Determination of the thickness of a film with (100) faces that gives AlAgHg2S4 (I-42m) a prescribed minimum direct gap

The aim is to establish the thickness of a film with (100) faces for which the minimum direct gap of AlAgHg2S4 (I-42m) lies within 0.05 eV of 2.75 eV. To this end, runs at several settings were made with HISS in the unnamed plane-wave code. Structural relaxation preceded these calculations and was carried out with HSE06. Calculations can be performed only at the following settings: 5.8, 8.6, 11.5 and 14.4 Å.

The initial run is made at 14.4 Å. It gives 2.57 eV. A value that is too low at the extreme setting used first confines the search to one side. Accordingly, the next run is made at 8.6 Å and gives 3.06 eV. With the target between the values found at 8.6 Å and 14.4 Å, the search continues at 11.5 Å, which gives 2.76 eV. It agrees with the target of 2.75 eV within the tolerance, which concludes the search.

The following table gives all runs in the order in which they were made.

| thickness (Å) | minimum direct gap (eV) |
|---|---|
| 14.4 | 2.57 |
| 8.6 | 3.06 |
| 11.5 | 2.76 |